A sequence of runs with LDA in SIESTA 5.4.2 is carried out to identify the biaxial strain in the (001) plane at which the mean nearest-neighbour distance of MgZnO2 (Cm) equals 1.9605 Å within 0.0008 Å. The settings considered here are restricted to -1.5, -0.75, 0, +0.75 and +1.5 %.

The search is begun at 0 %, where 1.9524 Å is found.
It is known that stretching a crystal usually moves its atoms apart. With the current value too low, the calculation was therefore repeated at +1.5 %, which yielded 1.9608 Å.
This lies within the tolerance, and the search was concluded after two runs.
An exact value of 1.9605 Å would correspond, by interpolation between the runs, to roughly +1.446 %.